### Which biaxial strain in the (0001) plane gives GaAlN2 (P3m1) the desired in-plane stress

We seek the biaxial strain in the (0001) plane that brings the in-plane stress of GaAlN2 (P3m1) to 6.51 GPa. The tolerance is 1.00 GPa. Calculations use PBEsol in VASP. Calculations are available only at -3, -1.5, +1.5 and +3 %.

The first run, at +3 %, gives 11.90 GPa.
The value so far is too high. Since more stretching needs more tensile stress, the next run uses +1.5 %. It gives 6.33 GPa.
This value is close enough to 6.51 GPa. The search is complete after two runs.